The task was to find a crystal with a minimum optical phonon frequency of 128 cm⁻¹, within 2 cm⁻¹, among 9 crystals of space group C2/m that contain molybdenum. Calculations used MACE-MPA-0 in MACE, one crystal after another.

The table shows the mean nearest-neighbour distance of the candidates, as found in earlier calculations.

| candidate | mean nearest-neighbour distance (Å) |
|---|---|
| V3Ni8Mo | 2.520 |
| NbW4Mo | 2.762 |
| ZrTi2MoGe4 | 2.579 |
| Ta2Mo3 | 2.720 |
| ZrTi2MoSi4 | 2.517 |
| HfTa2Mo2C5 | 2.196 |
| Ta4NbMo | 2.787 |
| NiRuMo | 2.552 |
| ZrTi2MoC4 | 2.164 |

The choice followed earlier results for crystals of space group C2/m that contain molybdenum. In these, the minimum optical phonon frequency was mostly higher where the mean nearest-neighbour distance was larger. First came V3Ni8Mo. Its minimum optical phonon frequency was 96 cm⁻¹. This was too low. We picked NbW4Mo, with a larger mean nearest-neighbour distance of 2.762 Å. The result was 147 cm⁻¹. Fitting a straight line to the last two results gave a mean nearest-neighbour distance of about 2.672 Å. The next run was on Ta2Mo3, with 2.720 Å. The value was 129 cm⁻¹. This crystal met the target of 128 cm⁻¹. The search ended.